We ask at which pressure the lattice parameter a of AlRh (CsCl type) reaches 2.929 Å, within 0.003 Å, and answer this with r2SCAN calculations in GPAW. Runs are available at 0, 5, 10 and 15 GPa and at no other settings.

Beginning at 0 GPa, we find 2.989 Å. The value so far is too high. Since pressure usually shortens the lattice parameters, the next run moved to 10 GPa, which gave 2.947 Å.

The linear estimate based on the last two runs is about 14.3 GPa. Running at 15 GPa, the nearest setting on offer, gives 2.928 Å. This is within the tolerance of the target value, so the search ends here after three runs.